**Which biaxial strain in the (0001) plane gives B6P (R-3m) the wanted band gap**

The task for B6P (R-3m) is to find the biaxial strain in the (0001) plane that brings its band gap to 2.34 eV, within 0.01 eV, using WC calculations in Quantum ESPRESSO 7.5. We can run at -1.2, 0, +1.2 and +2.4 %, with nothing in between.

At 0 %, the first calculation returns 2.39 eV. Above target so far. To find out which way to go, the next run is at +2.4 % and gives 2.31 eV. Drawing a straight line through the two latest results puts the target at about +1.5 %, so +1.2 % is used as the nearest available setting. Result: 2.34 eV. This meets the tolerance. Search finished.